The question is which biaxial strain in the (001) plane brings the mean nearest-neighbour distance of InN (zinc blende) to 2.1524 Å, within 0.0006 Å. Calculations with PBEsol in GPAW answer it. Runs are possible only at -2.4, -1.6, -0.8 and 0 %.

Run one is at 0 %. It gives 2.1562 Å. The value so far is too high. It is known that stretching a crystal usually moves its atoms apart. This points to −1.6 %. The run there gave 2.1488 Å. A straight line through the last two runs reaches the target near −0.82 %. The nearest available setting is −0.8 %. It gives 2.1526 Å. This is within the tolerance. The search ends.